**The exciton binding energy across crystals that contain barium: a search for a set value**

Which of 11 crystals that contain barium has an exciton binding energy of 0.78 eV, within 0.06 eV, is determined by calculating the exciton binding energy of one candidate at a time with HSE06+BSE in VASP. The crystal structures had been relaxed beforehand with HSE06. Earlier calculations give the following values of refractive index at 589 nm with excitons for the candidates.

```json
[
  {"candidate": "BaSnF6 (R-3m)", "refractive index at 589 nm, with excitons": 1.581},
  {"candidate": "BaTiO3 (R3m)", "refractive index at 589 nm, with excitons": 2.421},
  {"candidate": "Ba3Zr2TiO9 (P-3m1)", "refractive index at 589 nm, with excitons": 2.343},
  {"candidate": "Ba2Al3GaO8 (P3)", "refractive index at 589 nm, with excitons": 1.771},
  {"candidate": "Ba2ZrTiO6 (P4mm)", "refractive index at 589 nm, with excitons": 2.274},
  {"candidate": "BaMoO4 (I4_1/a)", "refractive index at 589 nm, with excitons": 1.939},
  {"candidate": "Ba2YTaO6 (C2/m)", "refractive index at 589 nm, with excitons": 2.132},
  {"candidate": "BaO2 (I4/mmm)", "refractive index at 589 nm, with excitons": 1.922},
  {"candidate": "Ba2ZrTiO6 (Cmcm)", "refractive index at 589 nm, with excitons": 2.348},
  {"candidate": "BaSiF6 (R-3m)", "refractive index at 589 nm, with excitons": 1.520},
  {"candidate": "Ba2Al3InO8 (P3)", "refractive index at 589 nm, with excitons": 1.812}
]
```

Earlier results for crystals that contain barium show that those with a higher refractive index at 589 nm with excitons mostly have a smaller exciton binding energy. This guides the choice of candidates. BaTiO3 is calculated first. Its exciton binding energy is 0.55 eV. With the value too low, the next choice is Ba3Zr2TiO9, whose refractive index at 589 nm with excitons of 2.343 is lower. The calculation gives 0.55 eV. This is below the target, so a crystal with a lower refractive index at 589 nm with excitons is taken next: Ba2ZrTiO6 (P4mm), with a refractive index at 589 nm with excitons of 2.274. It gives 0.62 eV. A linear estimate from the last two results puts the target near a refractive index at 589 nm with excitons of 2.116. The nearest remaining candidate is Ba2YTaO6 (2.132), which yields 0.78 eV. This meets the target within the tolerance, and the crystal sought is thus identified.